The question was at which share of Sb replaced by As the Young's modulus of BSb (zinc blende) would reach 209.40 GPa, within 3.00 GPa. Calculations with PBEsol in VASP were used to answer it. No settings other than 0, 25, 50, 75 and 100 % could be used for the runs.

The search began at 25 %, where the value came out at 218.45 GPa.

The value was too high. Since one run alone did not indicate the direction, a second one followed at 75 %, giving 262.13 GPa.

Going the other way, to 0 %, gave 202.76 GPa, since the last step had led away from the target.

Neither of the neighbouring settings 0 % and 25 % gave a result within the tolerance, although the target of 209.40 GPa lay between them. Of the two, 0 % was closer, with 202.76 GPa. By a straight line between the results, the target corresponded to about 11 %.